Finding the biaxial strain in the (001) plane at which MgVPCl (P4/mmm) reaches a given volume per atom

Consider MgVPCl (P4/mmm). Calculations with PBE in SIESTA are used to find the biaxial strain in the (001) plane at which its volume per atom equals 17.837 Å³, to within 0.040 Å³. The setting cannot be varied freely here, because results can be obtained at -2.25, -1.5, -0.75 and 0 % and at no other values.

We begin at 0 % and obtain 18.104 Å³. At this stage the value is too high. It is known that stretching a crystal usually gives it more volume, and so the setting -1.5 % should bring the value closer to the target. The run gives 17.622 Å³. The straight line through the two latest runs meets the target at about -0.83 %. Taking the nearest available setting, -0.75 %, we find 17.864 Å³. The result is within the tolerance of the target, so we stop here, having made three runs.